Choosing the pressure for a wanted mean nearest-neighbour distance of GeSb2S4 (I-4m2)

The mean nearest-neighbour distance of GeSb2S4 (I-4m2) should come to 2.704 Å, within 0.001 Å. Runs with SevenNet-l3i5 in SevenNet search for the pressure that gives it. Settings are limited to 0, 0.5, 1, 1.5 and 2 GPa.

Starting at 0 GPa gives 2.721 Å. Pressure usually brings the atoms closer together. With the current value too high, the next setting is 0.5 GPa, which yields 2.716 Å. Drawing a straight line through the last two results puts the target near 1.70 GPa. The closest available setting is 1.5 GPa, which gives 2.704 Å. The target, 2.704 Å, is reached within tolerance, so the search ends here after three runs.